At which biaxial strain in the (100) plane does the minimum direct gap of Ca2GeO4 (I4/mmm) come to 3.73 eV, within 0.02 eV? Calculations with PBEsol+D3 in SIESTA 5.4.2 are used to answer this. All crystal structures were relaxed beforehand with HSE06. Calculations are available only at the following settings: -0.75, 0, +0.75 and +1.5 %.

At 0 %, the first run yields 3.64 eV. That falls short of the target, but one point alone does not indicate which way to go. A second run at +0.75 % gives 3.52 eV. A linear estimate from the last two runs puts the target at about -0.56 %. The closest setting available is -0.75 %, and it gives 3.74 eV. That is close enough to 3.73 eV, and no further runs are made. In total three runs were needed.